**Tuning the minimum direct gap of Ba2YNbO6 (Fm-3m) by biaxial strain in the (001) plane**

At which biaxial strain in the (001) plane does the minimum direct gap of Ba2YNbO6 (Fm-3m) come to 3.464 eV, within 0.005 eV? Calculations with r2SCAN in VASP answer this. Runs are available only at the following settings: -0.75, 0, +0.75 and +1.5 %.

The first calculation is done at 0 % and comes out at 3.523 eV. That is too high. One run does not show which way to go, so a second run follows at +0.75 %. It gives 3.467 eV. That is within the tolerance, so the search ends here.